InAs (zinc blende): adjusting share of In replaced by Al to reach a set maximum zone-centre vibration frequency

To find the share of In replaced by Al at which the maximum zone-centre vibration frequency of InAs (zinc blende) comes to 335.8 cm⁻¹ within 3.0 cm⁻¹, we ran PBE calculations in VASP. Runs were only possible at 25, 50, 75 and 100 %.

We started at 75 %, which gave 351.4 cm⁻¹. The value was above the target. Since the direction was not yet known, we tried 50 % next and got 336.9 cm⁻¹. This was close enough to 335.8 cm⁻¹, which ended the search after two runs.